PBE calculations in CP2K are used to find the biaxial strain in its plane at which the mean nearest-neighbour distance of WMoO6 (single layer) equals 1.822 Å to within 0.002 Å. Runs are available at -2.4, -1.2, 0, +1.2 and +2.4 % and at no other settings.

We begin at 0 % and obtain 1.806 Å. The value obtained so far is too low. Since stretching a crystal usually moves its atoms apart, the next run uses +1.2 %, which gives 1.814 Å. A straight line through the last two runs reaches the target at about +2.4 %. The nearest available setting is +2.4 %, which gives 1.823 Å. That is within the tolerance, and the search stops here, after three runs in total.